Take ScTaSiGeO8 (I-4m2). Which biaxial strain in the (001) plane gives it a band gap of 3.81 eV, to within 0.01 eV? We'll find out by running PBEsol in VASP. Runs are possible at 0, +0.8, +1.6 and +2.4 %. That's the full list.

We start at +2.4 %. That gives 3.66 eV. The first run used the extreme setting. Its value came out too low. That leaves one direction. We try +1.6 % and get 3.71 eV.

Put a straight line through those two points. The target sits at roughly 0.00 %. We run 0 %, the nearest setting, and get 3.81 eV. That is close enough to 3.81 eV. The search is done after three runs.